**Selecting from crystals with the rock-salt structure by volume per atom**

Using VASP with revPBE+D4, we screen 11 crystals with the rock-salt structure one by one for a volume per atom of 8.9 Å³ within 0.8 Å³. Each candidate's mean atomic mass is available beforehand:

```
candidate  mean atomic mass (u)
CdS                          72
InAs                         95
HgTe                        164
CdO                          64
CdSe                         96
PbSe                        143
SrO                          52
NiO                          37
GaN                          42
WC                           98
BaS                          85
```

Earlier results show that crystals with the rock-salt structure with a higher mean atomic mass mostly have a larger volume per atom. The selection follows this trend. For HgTe, the first candidate, the volume per atom is 27.4 Å³. The result exceeds the target. Next is CdS, with a lower mean atomic mass of 72 u, which yields 19.9 Å³. Too high. A lower mean atomic mass is needed, so NiO (mean atomic mass 37 u) is calculated, giving 9.2 Å³. This crystal is the one sought, and the search ends.